A target volume per atom of 15.97 Å³, with a tolerance of 0.06 Å³, is set for Ag (bcc). The required pressure is located by calculations with AM05 in SIESTA 5.4.2. Runs are possible only at the following settings: 0, 2.5, 5, 7.5 and 10 GPa.

The search is started at 0 GPa, where 16.99 Å³ is obtained. The value obtained so far is too high. Since pressure lowers the volume per atom, 2.5 GPa was run next, and 16.61 Å³ was obtained. A linear estimate from the last two runs places the target at about 6.7 GPa. The run is made at 7.5 GPa, the nearest available setting, and gives 16.00 Å³. The tolerance is met, and the search is concluded after three runs.